Using LDA in VASP, we look for the share of Al replaced by Sc that brings the formation energy of YAl3O6 (R3) to −3.944 eV/atom, with a tolerance of 0.020 eV/atom. The available settings are limited to 0, 33.3, 66.7 and 100 %.

Starting at 33.3 %, the result is −3.609 eV/atom. Since the value is too high and one run shows no direction, we add a run at 100 %. It comes out at −3.935 eV/atom. This is close enough to the target, and no further runs are needed.